This memo records a search for the strain along [001] under uniaxial stress at which Ga3Sb2As (I-4m2) reaches a uniaxial stress of 0.7 GPa, give or take 0.2 GPa. All runs use r2SCAN in VASP 6.6.1. For this check, calculations are possible at -2.4, -1.2, +1.2 and +2.4 % only, and I cannot add intermediate settings.

At -2.4 % the result is -1.6 GPa.

Status: the value is too low. From physics, more stretching needs more tensile stress. I therefore ran +1.2 % next, which returned 0.8 GPa.

That meets the target within tolerance. I ended the search after two runs.

For exactly 0.7 GPa, interpolation between the runs gives roughly +1.05 %.